# Screening films that contain cadmium by surface energy

This exercise looks for a surface energy of 0.27 J/m², within 0.01 J/m², among 12 films that contain cadmium. Candidates are run one after the other with PET-OMat-S+D3(BJ) in UPET. Previous calculations provide the mean nearest-neighbour distance of each candidate. The table lists them.

| candidate | crystal structure | film | mean nearest-neighbour distance (Å) |
|---|---|---|---|
| MgZnCd3Te5(11-20) | R3m | 4.5 Å | 2.71 |
| Cd2HgTe2S(010) | Imm2 | 8.9 Å | 2.67 |
| MgCdSe2(11-20) | P3m1 | 8.6 Å | 2.56 |
| CdHg2Te3(010) | Imm2 | 13.8 Å | 2.80 |
| MgCd4TeS4(100) | I-4m2 | 8.6 Å | 2.51 |
| Be2CdHgS4(11-20) | P3m1 | 3.7 Å | 2.19 |
| CdZnS2(11-20) | P3m1 | 5.9 Å | 2.37 |
| Zn4CdSe5(100) | I-4m2 | 4.0 Å | 2.41 |
| CdHgTeS(11-20) | R3m | 4.4 Å | 2.56 |
| CdSnO3(11-20) | R-3 | 11.0 Å | 2.09 |
| Cd5Te2Se3(100) | Imm2 | 4.5 Å | 2.64 |
| Zn3Cd2SeS4(11-20) | R3m | 8.0 Å | 2.37 |

Within films that contain cadmium, earlier results show that the surface energy is mostly lower when the mean nearest-neighbour distance is larger. Candidates are chosen with this in mind.

First we calculate MgCd4TeS4(100): the surface energy is 0.51 J/m².

The result exceeds the target. We pick a crystal with a larger mean nearest-neighbour distance, Cd2HgTe2S(010) at 2.67 Å, and obtain 0.34 J/m².

A straight line through the last two results puts the target at a mean nearest-neighbour distance of about 2.74 Å. Of those left, MgZnCd3Te5(11-20) comes nearest (2.71 Å), and it gives 0.34 J/m².

The value is too high. CdHg2Te3(010), with a larger mean nearest-neighbour distance of 2.80 Å, comes next and gives 0.26 J/m².

The search ends with this crystal, which meets the target after four runs.